## Volume per atom of NiPd (R-3m) as a function of biaxial strain in the (0001) plane

Calculations with WC in SIESTA 5.4.2 are used to find the biaxial strain in the (0001) plane at which NiPd (R-3m) attains a volume per atom of 12.54 Å³, to within 0.03 Å³. Calculations are available only at the settings -2, -1, 0, +1 and +2 %.

Starting at -1 %, the calculation returns 12.63 Å³. The value obtained so far is too high. Since stretching a crystal usually gives it more volume, the next run uses -2 %, which gives 12.47 Å³. Between the neighbouring settings -2 % and -1 % the result passes the target of 12.54 Å³, yet neither value is within the tolerance. The best available approximation is -2 %, which gives 12.47 Å³. Linear interpolation places the target at roughly -1.6 %.